Which of 10 crystals that contain tin has a band gap of 3.0 eV, within 0.1 eV? We calculate the band gap one candidate at a time with LDA in Quantum ESPRESSO 7.5. All calculations start from structures relaxed earlier with HSE06.

For every candidate, the mean atomic mass is already known and listed here.

```
candidate  structure  mean atomic mass (u)
ZrSnS4         P-4m2                  56.4
Cu2ZnSnS4        I-4                  54.9
ZrSnO4        I4_1/a                  45.7
Li2SnTe3        Imm2                  85.9
SnO2        P4_2/nmc                  50.2
SnO2        P6_3/mmc                  50.2
Zr3SnO8        I-42m                  43.4
ZrSn3O8        I-42m                  47.9
SnSiO4        P6_3mc                  35.1
Ca2SnO4         Pbam                  37.6
```

In earlier results for crystals that contain tin, mean atomic mass and band gap mostly move in opposite directions: a higher mean atomic mass tends to mean a smaller band gap. We start with ZrSnS4, whose band gap comes out as 0.8 eV. We need to go up, so we try a lower mean atomic mass: Ca2SnO4 at 37.6 u, which gives 2.8 eV. The last two results, joined by a straight line, call for a mean atomic mass of about 35.7 u. We take SnSiO4, the nearest remaining match at 35.1 u, and get 3.0 eV. This is close enough, so the search ends with this crystal after three runs.